Which biaxial strain in the (0001) plane gives C (P6_3/mmc) a strain normal to the plane of 0.20 %? The tolerance is 0.02 %. Runs with rev-vdW-DF2 in VASP settle this. Only the settings -1, -0.5, +0.5 and +1 % are available for runs.

At -1 % the result is -0.21 %. The opening run used the extreme setting at one end. Its value lay below the target. The remaining candidates all lie on one side of it. Of these, +0.5 % comes next. It yields 0.10 %. Drawing a straight line through the last two results gives about +0.98 %. The closest setting available is +1 %. It yields 0.20 %. This lies within the tolerance, and the search ends.